MgZn2Sn3O6 (Pm): density against biaxial strain in the (001) plane

We seek the biaxial strain in the (001) plane at which MgZn2Sn3O6 (Pm) has a density of 5.63 g/cm³, to within 0.01 g/cm³. The density is calculated with MACE-MPA-0+D3(BJ) using MACE. Consider only -1.5, -1, -0.5 and 0 %, since runs at any other setting are not possible here.

A first calculation at -1 % gives 5.59 g/cm³. The value so far is too low. Since stretching a crystal usually lowers its density, the next setting is -1.5 %. It gives 5.62 g/cm³. The tolerance is satisfied, and the search is complete.